## Searching among crystals of space group Pmm2 for a prescribed minimum direct gap

The question is which of 10 crystals of space group Pmm2 has a minimum direct gap of 0.81 eV, to within 0.04 eV. The minimum direct gap is calculated for one candidate at a time with VASP at the r2SCAN level.

The table below lists the formation energy of each candidate, taken from calculations carried out previously.

```
candidate   formation energy (eV/atom)
Cd4Te2SeS                      −0.6416
Ti2SnPb3O9                     −2.2523
CaMgAsI                        −1.0946
NaAlTeS                        −1.0194
Al5Sb3Te3                      −0.3821
B2SbAs                          0.1724
ZrPbBi2O6                      −1.8138
CaMgAsBr                       −1.2527
LiAlSn2O6                      −1.9697
AlGaIn2Sb4                     −0.2282
```

Earlier results for crystals of space group Pmm2 show that those with a higher formation energy mostly have a smaller minimum direct gap, and this guides the choice of candidate.

1. We begin with ZrPbBi2O6, which gives 1.47 eV.
2. To lower the result, a candidate with a higher formation energy is needed, and NaAlTeS (−1.0194 eV/atom) is calculated next, giving 0.90 eV.
3. The next candidate, Cd4Te2SeS, has a higher formation energy, namely −0.6416 eV/atom, since the last result was too high. Its value is 0.91 eV.
4. Against expectation, Cd4Te2SeS lies further from the target than before, which shows that the formation energy alone does not decide the outcome. We proceed with the search. Being too high, the result points towards a higher formation energy. The choice falls on Al5Sb3Te3 (−0.3821 eV/atom), which gives 1.26 eV.
5. Contrary to the rule of thumb, Al5Sb3Te3 has moved away from the target, and so the formation energy cannot be the only factor. We carry on with the remaining candidates. As the result exceeds the target, the next candidate should have a higher formation energy. B2SbAs, with 0.1724 eV/atom, yields 0.80 eV.

As the value lies within the tolerance of the target, this crystal is the one sought, found after five runs.